The aim is to find which of 15 films with (111) faces has a surface energy of 1.96 J/m², to within 0.06 J/m². The surface energy is calculated for one candidate at a time with EAM in LAMMPS 22 Jul 2025.

Earlier calculations give the following values of mean nearest-neighbour distance for the candidates.

| candidate | crystal structure | film | mean nearest-neighbour distance (Å) |
|---|---|---|---|
| Fe3Pt(111) | Cu3Au type | 4.2 Å | 2.4751 |
| Ni(111) | fcc | 12.2 Å | 2.4879 |
| Au3Pd(111) | Cu3Au type | 7.1 Å | 2.7768 |
| Al3Ag(111) | Cu3Au type | 9.3 Å | 2.8194 |
| Nb(111) | bcc | 7.5 Å | 2.6539 |
| Al3Ni(111) | Cu3Au type | 13.3 Å | 2.6383 |
| AuPt3(111) | Cu3Au type | 6.9 Å | 2.7102 |
| Ag(111) | fcc | 4.7 Å | 2.8434 |
| Co3Cu(111) | Cu3Au type | 4.1 Å | 2.4729 |
| MgZr3(111) | Cu3Au type | 5.1 Å | 3.0319 |
| CuAu3(111) | Cu3Au type | 6.9 Å | 2.7016 |
| Fe(111) | bcc | 10.6 Å | 2.4522 |
| AgPt3(111) | Cu3Au type | 9.1 Å | 2.6741 |
| FeNi3(111) | Cu3Au type | 6.1 Å | 2.4894 |
| Ru(111) | fcc | 6.6 Å | 2.7010 |

The choice is guided by earlier results for films with (111) faces, in which a larger mean nearest-neighbour distance usually accompanies a lower surface energy.

The search starts with Ni(111), which gives 1.79 J/m².

The value falls short of the target, so the next candidate should have a smaller mean nearest-neighbour distance. Fe(111), at 2.4522 Å, gives 2.00 J/m².

This crystal is therefore the one being looked for.